The aim is to find which of 10 crystals that contain strontium has a formation energy of −3.401 eV/atom, within 0.100 eV/atom. The formation energy is calculated with PBE in CP2K, one candidate at a time. The table lists each candidate together with its mean atomic mass, which is already known.

```json
[
  {"candidate": "Sr3HfSnO7", "structure": "I4mm", "mean atomic mass (u)": 56.00},
  {"candidate": "BaSrHf6O12", "structure": "R3m", "mean atomic mass (u)": 74.39},
  {"candidate": "SrHfO3", "structure": "Cmcm", "mean atomic mass (u)": 62.82},
  {"candidate": "Sr3Hf2SnO9", "structure": "Cmmm", "mean atomic mass (u)": 58.84},
  {"candidate": "SrZn2As2", "structure": "P4/nmm", "mean atomic mass (u)": 73.64},
  {"candidate": "Sr2YInTe5", "structure": "Cmc2_1", "mean atomic mass (u)": 113.00},
  {"candidate": "SrSn2", "structure": "P4_332", "mean atomic mass (u)": 108.35},
  {"candidate": "BaSrFeBiO6", "structure": "F-43m", "mean atomic mass (u)": 58.58},
  {"candidate": "SrSnP", "structure": "P-6m2", "mean atomic mass (u)": 79.10},
  {"candidate": "Sr2TaInO6", "structure": "C2/m", "mean atomic mass (u)": 56.70}
]
```

In earlier results for crystals that contain strontium, those with a higher mean atomic mass mostly had a higher formation energy. The search relies on this trend when choosing candidates.

Starting with BaSrHf6O12, the search obtains a formation energy of −2.850 eV/atom. Because the last result is too high, the search moves to a crystal with a lower mean atomic mass, namely SrHfO3 (62.82 u). The result is −3.444 eV/atom. This is close enough to the target of −3.401 eV/atom, and the search among the crystals ends here.